## Finding the pressure that gives ZrSnS4 (P2/m) a target lattice parameter c

To find the pressure that brings the lattice parameter c of ZrSnS4 (P2/m) to 6.371 Å (within 0.003 Å), I ran a series of PBE+D3(BJ) calculations with GPAW. For this one, runs can be done at 0, 0.5, 1, 1.5 and 2 GPa and nowhere in between.

I started at 0 GPa, which gives 6.400 Å.

At this point the result is too high. The physics helps here: pressure usually shortens the lattice parameters. So 1 GPa is the sensible next step, and it returns 6.369 Å. That meets the target within the tolerance, and the search ends here.